Tuning the volume per atom of Hf2SiSnO8 (I-4m2) by biaxial strain in the (001) plane

Problem: for Hf2SiSnO8 (I-4m2), which biaxial strain in the (001) plane brings the volume per atom to 11.967 Å³ within 0.030 Å³? Each trial is a PBEsol calculation in GPAW 26.7.0. Only the settings 0, +1, +2 and +3 % can be used for runs.

Start at +3 %: the result is 12.462 Å³. The value is too high. We know that stretching a crystal usually gives it more volume, so +2 % is the setting to try, and it yields 12.290 Å³. The last two runs, joined by a straight line, meet the target at about +0.1 %. At 0 %, the nearest setting, the result is 11.957 Å³. This is within the tolerance, and the search stops here, after three runs.